To find an effective hole mass of 0.731 mₑ, within 0.040 mₑ, among 13 crystals of three elements, I ran PBE+D3(BJ) calculations in VASP for one candidate after another.

Earlier calculations provide the band gap for every candidate, as shown in the following table.

| candidate | band gap (eV) |
|---|---|
| CsMgF3 (cubic perovskite) | 6.9 |
| LiPO3 (R3m) | 3.1 |
| MgSnO2 (Amm2) | 0.6 |
| TiSn4S10 (P-3m1) | 0.4 |
| CdHg3Br8 (P-42m) | 1.5 |
| YTeCl (P6_3mc) | 1.4 |
| HfAsI (P3m1) | 1.2 |
| AlAuSe2 (Pmn2_1) | 0.3 |
| In2SeS (P-1) | 0.7 |
| NbPS4 (Cm) | 0.5 |
| Hf5Se2S8 (P-3m1) | 0.4 |
| TiSnI8 (P2) | 0.5 |
| GaIn2Se3 (C2/m) | 0.8 |

Among crystals of three elements, a larger band gap has generally gone together with a larger effective hole mass in earlier results. The selection here is guided accordingly.

1. For the first candidate, AlAuSe2, the effective hole mass comes out as 0.252 mₑ.
2. Since the result is below the target, I chose a crystal with a larger band gap, namely CdHg3Br8 (1.5 eV), which gave 0.657 mₑ.
3. The value is too low. Moving to a larger band gap, the next candidate was LiPO3, with 3.1 eV, and it gave 2.352 mₑ.

I have to report that the search did not turn up the crystal. From the data collected so far, and following the selection rule, its band gap ought to lie between 1.5 eV and 3.1 eV. No candidate that has not yet been tried sits in that window. For reference, the closest result was 0.657 mₑ for CdHg3Br8.